Finding the share of Cl replaced by Br that gives CsGeCl3 (R3m) a chosen lattice parameter c

Here the share of Cl replaced by Br serves as the setting to be tuned. The goal is a lattice parameter c of 9.82 Å for CsGeCl3 (R3m), within 0.03 Å, as calculated with r2SCAN in GPAW 26.7.0. The available runs cover the settings 0, 33.3, 66.7 and 100 %. No other setting can be run.

At 33.3 %, the result is 9.63 Å. Since the value is too low and one run gives no direction, the next run is at 0 %. It yields 9.41 Å. A linear estimate puts the target at roughly 62 %. The nearest setting, 66.7 %, gives 9.83 Å. The target was 9.82 Å, and this result lies within the tolerance. The search therefore ends.